At which pressure does the maximum zone-centre phonon frequency without LO shift of K3Sb (Fm-3m) reach 130.59 cm⁻¹, within 1.00 cm⁻¹? This is determined by calculations with LDA in Quantum ESPRESSO. No settings other than 0, 1, 2, 3 and 4 GPa were considered in the calculations.

First, a run at 4 GPa is performed, giving 149.39 cm⁻¹.

A value that was too high was obtained in the first run, which used one of the two extreme settings. The remaining candidates all lay on one side, and 3 GPa was taken next. The result was 143.83 cm⁻¹.

By a linear estimate from the last two runs, the target lies at about 0.6 GPa. The run is made at the nearest available setting, 1 GPa, and gives 130.85 cm⁻¹.

The deviation from the target is within the tolerance. The search was therefore closed.